The biaxial strain in the (001) plane is sought at which Al3CoPtRu (P4mm) has a density of 9.51 g/cm³ within 0.03 g/cm³. Each run is a PBEsol calculation in VASP 6.6.1. The choice of setting is restricted to -3, -1.5, 0, +1.5 and +3 %.

At 0 %, the first result is 9.35 g/cm³. The value so far is too low. Since stretching a crystal usually lowers its density, the next setting is −1.5 %, which gives 9.51 g/cm³. This meets the target within the tolerance, and no further runs are needed.